# Determination of the biaxial strain in the (001) plane at which SrTiO3 (I4/mcm) attains a specified volume per atom

This entry documents a search for the biaxial strain in the (001) plane at which SrTiO3 (I4/mcm) attains a volume per atom of 11.38 Å³ (tolerance 0.02 Å³), using PBEsol in VASP. Calculations are available only at the following settings: -3, -2, -1 and 0 %.

A first calculation at 0 % gives 11.80 Å³.

As stretching a crystal usually gives it more volume, and the value obtained so far was too high, the search continued with −2 %. The result was 11.51 Å³.

A straight line through the last two runs reaches the target at about −2.9 %. The nearest available setting is −3 %, which gives 11.37 Å³.

As the result falls within the tolerance, the search is complete.